The question is which of 13 crystals that contain lead has a formation energy of -1.94 eV/atom, to within 0.10 eV/atom. The formation energy is calculated for one candidate at a time with PW91 in VASP 6.6.1.

For each candidate, the volume per atom from previous calculations is listed below.

```
candidate   structure  volume per atom (Å³)
Cd2SnPb2S5        R3m                 24.00
TiSnPb2O6        Amm2                 14.76
HfTiPb2O6        Amm2                 13.83
Pb4Te2SeS        P2/m                 31.70
VSnPbC           P3m1                 21.36
CaLiPb2         F-43m                 28.99
CdPb5Te6         C2/m                 34.20
Si3Ge4Pb        P-4m2                 24.60
BaHf2PbO6      P4/mmm                 14.53
ZrTiPb2O6        P4mm                 14.20
TaSnPbC          P3m1                 22.35
PbBi2Te4        I-4m2                 37.24
GePbSe2        P4/mmm                 26.74
```

Among crystals that contain lead, a larger volume per atom has mostly gone with a higher formation energy in earlier results. The search uses this as a guide.

A first run on Pb4Te2SeS returns a formation energy of -0.49 eV/atom. As the result is above the target, the next candidate should have a smaller volume per atom. VSnPbC, at 21.36 Å³, comes out at 0.75 eV/atom. Against expectation, VSnPbC lands further from the target. Volume per atom is evidently not the only factor, and the search continues. As the result is above the target, the next candidate should have a smaller volume per atom. HfTiPb2O6, at 13.83 Å³, comes out at -2.54 eV/atom. The last two results, joined by a straight line, point to a volume per atom of about 15.20 Å³. Running TiSnPb2O6 (14.76 Å³), the nearest remaining, gives -1.95 eV/atom. This crystal meets the target of -1.94 eV/atom, so no further candidates need checking.